Screening crystals of space group R3m for a target elastic constant C12

The aim of this numerical experiment is to find, among 16 crystals of space group R3m, one whose elastic constant C12 is 123.2 GPa within 3.0 GPa. The elastic constant C12 is calculated with PET-MAD-S 1.6 in UPET 0.3.1, one candidate at a time. The table below gives, for each candidate, the volume per atom obtained in earlier calculations.

| candidate | volume per atom (Å³) |
|---|---|
| Mg4CdSe5 | 26.9 |
| GeSn5C2 | 22.2 |
| Al3GaIn4Sb4As4 | 28.8 |
| Si4Ge2SnC3 | 15.4 |
| AlIn4Sb5 | 33.8 |
| Zn3Cd4Te6Se | 31.4 |
| Si3Ge2Sn5 | 28.0 |
| Zn3Cd2SeS4 | 22.4 |
| BePbAs2 | 23.8 |
| CaAg4SbP | 20.7 |
| Ge9Sn | 24.2 |
| B5PN4 | 6.8 |
| ZnCd3Te3Se | 31.9 |
| AlInTeC | 22.5 |
| VGe2Sb | 19.8 |
| CoPtSeO | 13.6 |

Among crystals of space group R3m, a larger volume per atom has in earlier results mostly gone together with a lower elastic constant C12. The search uses this to decide which candidate to try.

The calculation for ZnCd3Te3Se, the first candidate, yields 30.2 GPa.

To raise the value toward the target, a crystal with a smaller volume per atom is chosen next: CoPtSeO, at 13.6 Å³, which gives 122.8 GPa.

The crystal therefore matches the target within the tolerance and is the one the search was looking for.